### CuCl (wurtzite): matching a target in-plane stress by varying the biaxial strain in the (0001) plane

The question was at which biaxial strain in the (0001) plane the in-plane stress of CuCl (wurtzite) reached 0.98 GPa, within 0.20 GPa. We answered it with PBEsol calculations in VASP 6.6.1. The available settings were -3, -1.5, +1.5 and +3 %. No others could be used.

The first run was at -1.5 %. It gave -0.95 GPa.

The current value was too low. The next step followed from the fact that more stretching needs more tensile stress. We chose +1.5 %. It gave 1.07 GPa. The target was 0.98 GPa, and this result fell within the tolerance. The search ended.